We want to find, among 11 crystals of four elements, one with a band gap of 2.63 eV (within 0.20 eV). Each candidate is calculated in turn using r2SCAN in VASP 6.6.1.

For each candidate we already have the formation energy from earlier calculations:

| candidate | structure | formation energy (eV/atom) |
|---|---|---|
| TiSnPb2O6 | Pmm2 | -2.0837 |
| Mg4TeSe2S | Cm | -1.3915 |
| V2NiPt5Si8 | Pm | -0.5609 |
| MgSn2SeS2 | I4/mmm | -0.7493 |
| Ti2SiGeO8 | C2/m | -2.8379 |
| Sc2SiGeO7 | Cm | -3.1307 |
| Ti2SiGeO8 | Imm2 | -2.8085 |
| NbPb2BiO6 | P4/mmm | -1.6191 |
| BaSnB2O6 | R-3 | -2.6277 |
| Al2GaAuSb4 | Cm | -0.1044 |
| Sr2Zr3SnO9 | P4/mmm | -3.2375 |

To choose the next candidate, it helps that for crystals of four elements a higher formation energy has mostly gone with a smaller band gap in earlier results.

I started with MgSn2SeS2, whose band gap comes out as 0.65 eV. That is too low, so the next candidate should have a lower formation energy: TiSnPb2O6, with -2.0837 eV/atom. It gives 2.75 eV. So this is the one, and the search ends after two runs.